### Which of the films that contain titanium has the desired density of states near the Fermi level?

The question is which of 13 films that contain titanium has a density of states near the Fermi level of 0.80 states/eV per atom, within 0.03 states/eV per atom. The density of states near the Fermi level was calculated for one candidate at a time, with PBE in Quantum ESPRESSO. Listed here is the mean nearest-neighbour distance of each candidate, as obtained in earlier calculations.

| candidate | crystal structure | film | mean nearest-neighbour distance (Å) |
|---|---|---|---|
| TiNbO4(001) | P2_1/c | 7.6 Å | 1.9071 |
| Ti3Sn(0001) | – | 7 Å, Sn at the surface | 2.8697 |
| Ti2ZnPt(110) | P4mm | 9.1 Å | 2.6354 |
| TiWN2(11-20) | P-3m1 | 8.6 Å | 2.0740 |
| Zr2Ti3N5(100) | C2/m | 9.0 Å | 2.0529 |
| TiNbB2(010) | Amm2 | 6.6 Å | 2.0364 |
| Zr2HfTi2N5(110) | I4/mmm | 8.9 Å | 2.1288 |
| ZrHfTi2N4(11-20) | R-3m | 6.3 Å | 2.0496 |
| TiIn(11-20) | WC type | 9.3 Å | 2.8097 |
| Zr3Ti2N5(100) | C2/m | 14.2 Å | 2.1308 |
| Zr2TiC3(001) | Immm | 4.9 Å | 2.2134 |
| TiAlNi2(110) | Heusler | 6.3 Å | 2.4712 |
| Ti2CN(11-20) | R-3m | 9.1 Å | 2.0615 |

The choice of the next candidate is guided by earlier results for films that contain titanium, in which a larger mean nearest-neighbour distance mostly coincided with a higher density of states near the Fermi level.

For the first candidate, TiAlNi2(110), the density of states near the Fermi level comes out as 0.64 states/eV per atom. Too low, so Ti2ZnPt(110) was next, as its mean nearest-neighbour distance of 2.6354 Å is larger. The result was 0.82 states/eV per atom. With this result, the crystal sought has been found, after two runs.